Picking out one of the films with (110) faces that contain silicon by its work function

Let's find which of 8 films with (110) faces that contain silicon reaches a work function of 4.709 eV, within 0.030 eV. The work function of each candidate comes from r2SCAN in the unnamed code, one at a time. Earlier calculations give us the mean nearest-neighbour distance for each candidate. They are collected here:

```
candidate           crystal structure                     film  mean nearest-neighbour distance (Å)
Pd2Ir7Ru5Si14(110)                  –  15 Å, Pd at the surface                                2.448
TiTaSi4(110)                        –   8 Å, Si at the surface                                2.506
NiSi2(110)                   fluorite                   13.5 Å                                2.294
IrRuSiGe(110)                    P4mm                    6.2 Å                                2.461
TiNbSi4(110)                     F222                    4.1 Å                                2.456
VCoSi(110)               half-Heusler                    7.7 Å                                2.248
ZrTiSi2Ge2(110)                  F222                   11.0 Å                                2.585
MoSi2(110)                     I4/mmm                    9.0 Å                                2.535
```

Among films with (110) faces that contain silicon, a larger mean nearest-neighbour distance has mostly gone with a smaller work function in earlier results, so we can use the mean nearest-neighbour distance as a guide. First we calculate TiTaSi4(110). The result is 4.215 eV. We're under the target, so the next candidate should have a smaller mean nearest-neighbour distance. NiSi2(110) has 2.294 Å, and it comes out at 4.702 eV. This result falls within the tolerance, which makes this crystal the one being looked for.